Among 15 crystals that contain silicon, we look for one whose mean nearest-neighbour distance lies within 0.020 Å of 2.554 Å. The calculations use UPET at the PET-OMat-S level, one candidate at a time. Below, the candidates are listed together with their mean atomic mass, which is known beforehand.

| candidate | mean atomic mass (u) |
|---|---|
| Si4Ge5Pb (R3m) | 68.27 |
| YIr2Si2 (I4/mmm) | 105.90 |
| YbNi2SiGe (I4mm) | 78.23 |
| HfNb2WSi4 (Pm) | 82.56 |
| NiPdSiGe (Pmc2_1) | 66.46 |
| SiGe4SnN8 (R3m) | 39.24 |
| Si7Ge5 (Cm) | 46.65 |
| CoPtSi2 (Pmc2_1) | 77.55 |
| Si6Ge5C (P1) | 45.31 |
| CaHfNi4Si4 (C2/m) | 56.57 |
| Ti3TaSi4 (Pmm2) | 54.61 |
| Mn3Si (Fm-3m) | 48.22 |
| Si4GeSnC4 (P3m1) | 35.17 |
| MgSi2 (R-3m) | 26.82 |
| Cd2Au3Pd2Si3 (P2/m) | 111.28 |

Among crystals that contain silicon, a higher mean atomic mass has mostly gone with a larger mean nearest-neighbour distance in earlier results. The search uses this to decide which candidate to try. We begin with YbNi2SiGe, which gives 2.449 Å. As the value falls short of the target, a crystal with a higher mean atomic mass is chosen next. This is HfNb2WSi4, at 82.56 u, and the result is 2.533 Å. Since the value is too low, YIr2Si2 is tried next because of its higher mean atomic mass of 105.90 u. Its result is 2.554 Å. That matches the target within the tolerance, and the search stops.